**Biaxial strain in the (001) plane needed to reach a target Young's modulus in Mg3ZnO4 (Pm-3m)**

For Mg3ZnO4 (Pm-3m), the question is which biaxial strain in the (001) plane gives a Young's modulus of 281 GPa, within 2 GPa. Calculations with PBEsol, run in Quantum ESPRESSO, are used to answer it. Calculations are available only at the following settings: -3, -2, -1 and 0 %.

The first run, at 0 %, gives 271 GPa. Run one used an extreme setting and fell short of the target. With only one direction left to try, -2 % came next and gave 292 GPa. The last two results, joined by a straight line, reach the target at about -1.0 %. Taking the nearest available setting, -1 %, gives 282 GPa. This is within the tolerance, so the search ends here.